This section finds, by PBE calculations in Quantum ESPRESSO 7.5, the biaxial strain in its plane at which the electron affinity of WSe2 (single layer) comes within 0.020 eV of 3.841 eV. Calculations are available only at -1, 0, +1 and +2 %.

The search begins at 0 % with a result of 3.525 eV.
This is too low. The direction of the dependence is not yet known, so a second run is made at +1 %. It gives 3.692 eV.
The straight line through the previous two results meets the target at roughly +1.9 %, so the next run is at +2 %, the closest setting available. It gives 3.851 eV.
This is within the tolerance of the target, and the search ends.

The table below gives every run in chronological order.

\begin{tabular}{lr}
\hline
strain (\%) & electron affinity (eV) \\
\hline
0 & 3.525 \\
1 & 3.692 \\
2 & 3.851 \\
\hline
\end{tabular}